CuPd (CsCl type): dependence of the maximum zone-centre phonon frequency without LO shift on biaxial strain in the (111) plane

The aim is to find the biaxial strain in the (111) plane at which the maximum zone-centre phonon frequency without LO shift of CuPd (CsCl type) equals 228.11 cm⁻¹ to within 1.00 cm⁻¹. Calculations were performed with r2SCAN in the unnamed plane-wave code. Within this data set, the setting takes the values -1.5, -1, -0.5 and 0 % only.

The first run, at 0 %, gives 213.37 cm⁻¹. An end setting was used first and its value is too low. Only one side is left to search, and -0.5 % comes next, with 219.34 cm⁻¹. A straight line through the last two runs reaches the target at about -1.23 %. The nearest available setting is -1 %, which gives 225.28 cm⁻¹. The last step went in the right direction but not far enough, so the next run was made further on, at -1.5 %. It gives 231.24 cm⁻¹. The target of 228.11 cm⁻¹ lies between the results for the neighbouring settings -1.5 % and -1 %, but neither is within the tolerance. The closest is -1 %, with 225.28 cm⁻¹. Linear interpolation between the two results reaches the target at about -1.24 %.